Candidate selection for a required formation energy among crystals of space group R-3m

We require a crystal, from 12 crystals of space group R-3m, whose formation energy is −0.360 eV/atom (tolerance 0.070 eV/atom). Each candidate is calculated in turn with VASP 6.6.1 at the PBE level. The candidates and their known mean atomic masses are listed below.

```
candidate   mean atomic mass (u)
Rb2K2PCl                   52.59
LiAsO2                     28.46
TaNb3N4                    64.46
Y2ScInN4                   49.20
Sc2Hf2InN5                 63.17
MgGa2As2                   62.72
NaInBr4                    76.24
Y2Al2Fe15                  56.29
AlCuF4                     27.75
CuAg3Br4                   88.35
Li3NbGa3O8                 30.06
Ti4CrN5                    31.35
```

Earlier results for crystals of space group R-3m show that those with a higher mean atomic mass mostly have a higher formation energy. This guides the choice of candidates. The first calculation, for NaInBr4, yields −0.963 eV/atom. This is below the target, so a crystal with a higher mean atomic mass was chosen next: CuAg3Br4, whose mean atomic mass is 88.35 u. It gives −0.320 eV/atom. That identifies the crystal sought. The search is complete after two runs.